# Dependence of the lattice parameter a of Ni2CuSn (Amm2) on pressure

The aim was to find the pressure at which the lattice parameter a of Ni2CuSn (Amm2) reached 4.2703 Å, within 0.0020 Å. This was determined by calculations with PBE in the unnamed code. The calculations were restricted to 0, 1.5, 3, 4.5 and 6 GPa, and no other settings were available.

The initial setting was 4.5 GPa, for which 4.2593 Å was obtained. The current value was too low, and because pressure usually shortens the lattice parameters, the search turned to the side this implied. At 1.5 GPa the result was 4.2821 Å. The last two results, joined by a straight line, pointed to roughly 3.1 GPa. Since 3 GPa was the nearest available setting, the run was made there, giving 4.2705 Å. The value was within the tolerance, so the search concluded after three runs.

The runs were made in the order shown in the table below.

```
pressure (GPa)   a (Å)
4.5             4.2593
1.5             4.2821
3               4.2705
```